At what pressure does MnCdTe2 (R3m) have a density of 5.396 g/cm³, within 0.010 g/cm³? This is determined by calculation, using PET-OMat-S in UPET. Runs are limited to 0, 0.5, 1 and 2 GPa, and no intermediate settings are available.

The first run, at 0.5 GPa, gives 5.212 g/cm³. It is known that pressure raises the density. As the present value is too low, the next run uses 2 GPa, which returns 5.403 g/cm³. This meets the target of 5.396 g/cm³ within tolerance. The search is complete after two runs. For exactly 5.396 g/cm³, interpolation between the runs gives a setting of about 1.945 GPa.